Tuning the strain normal to the plane of HfCoNiSi2 (I-4m2) through the biaxial strain in the (100) plane

The task was to set the biaxial strain in the (100) plane so that HfCoNiSi2 (I-4m2) had a strain normal to the plane of 0.7 %, within 0.2 %. Calculations with PBEsol in the unnamed plane-wave code answered it. The available settings were -1.5, -0.75, +0.75 and +1.5 %. No others could be used.

First we tried +1.5 %. That gave -1.5 %. The current value was too low. The next step followed from the fact that a crystal that is stretched in a plane usually gets thinner across it. We chose -0.75 %. It gave 0.7 %. This lay within the tolerance of the target, so we stopped.